For SiO2 (rutile), the task is to tune the pressure until the lattice parameter c is 2.6516 Å to within 0.0005 Å. The calculations were done with non-SCC DFTB in DFTB+. Keep in mind that runs are only possible at 0, 4, 8 and 16 GPa, so the answer has to be one of those settings.

The first run, at 0 GPa, gives 2.6605 Å. The current value is too high, and pressure usually shortens the lattice parameters. That makes 4 GPa the sensible next step. It gave 2.6583 Å. Drawing a straight line through the last two results puts the target at roughly 16.2 GPa. The closest available setting, 16 GPa, gives 2.6514 Å. That's within the tolerance, so the search is done.